A worked search: formation energy across crystals that contain zinc

In this example we search 11 crystals that contain zinc for one with a formation energy of -1.414 eV/atom, within 0.070 eV/atom. Each candidate's formation energy is calculated in turn with PBEsol in GPAW.

The following table gives the mean atomic mass of each candidate. These values are already known.

| candidate | mean atomic mass (u) |
|---|---|
| ZnCdTeSe (Pmm2) | 96.1 |
| ZnCdHgSe3 (C222) | 102.5 |
| Mg3ZnSi2O8 (P-3m1) | 23.0 |
| ZnCdGeO4 (Pmc2_1) | 44.9 |
| Zn6TeS5 (P31m) | 56.7 |
| Mg3ZnSn2O8 (R-3m) | 36.0 |
| ZnCd4HgTe4Se2 (P3m1) | 115.3 |
| MnZnCdSe3 (Imm2) | 78.3 |
| LiZnPTe4 (I-4) | 87.7 |
| ZnSnSe2 (R-3m) | 85.5 |
| Zn2Cd2TeSe3 (Cm) | 90.0 |

Earlier results for crystals that contain zinc show that those with a higher mean atomic mass mostly have a higher formation energy. We use this to guide our choice.

We start with Mg3ZnSi2O8, whose formation energy comes out as -2.567 eV/atom. Since the value is too low, we look for a higher mean atomic mass. Zn6TeS5 has 56.7 u, and its result is -0.731 eV/atom. The last two results define a straight line that reaches the target at a mean atomic mass of about 44.2 u. ZnCdGeO4, with 44.9 u, is the closest of the remaining crystals, and it gives -1.451 eV/atom. This is close enough, so this crystal is our answer after three runs.